Task: among 13 crystals of three elements, find one with a bulk modulus of 212 GPa, within 7 GPa. Each candidate is calculated in turn with AM05 in SIESTA.

The table below gives the mean nearest-neighbour distance for each candidate. The values come from earlier calculations.

```
candidate	structure	mean nearest-neighbour distance (Å)
Cu2PbS2	I4/mmm	2.5322
In2SbP	P-4m2	2.6644
Cu3AgBr4	P-43m	2.4886
Y3InN	Pm-3m	2.5853
NaMgBi	P4/nmm	3.0902
YAlN2	R-3m	2.2064
InCu2Sb	P-6m2	2.5910
TiSiO4	I-4m2	1.8029
YScCu2	P4/mmm	2.8703
NaMgSb	P4/nmm	3.0069
Zn2HgS3	P3m1	2.3772
BaTiO3	R3m	2.0583
Cu3AgO2	R-3m	1.8950
```

For crystals of three elements, those with a larger mean nearest-neighbour distance mostly have a lower bulk modulus. This guides the choice.

The first candidate is YAlN2. Its bulk modulus comes out as 195 GPa. The value is too low. A smaller mean nearest-neighbour distance should help, so we try BaTiO3 (2.0583 Å). It gives 120 GPa. The result for BaTiO3 moved away from the target. This goes against the rule of thumb. So the mean nearest-neighbour distance is not all that counts. The search goes on. To bring the value up, we move to TiSiO4, which has a smaller mean nearest-neighbour distance (1.8029 Å). Its result is 210 GPa. So this is the crystal we wanted. It meets 212 GPa.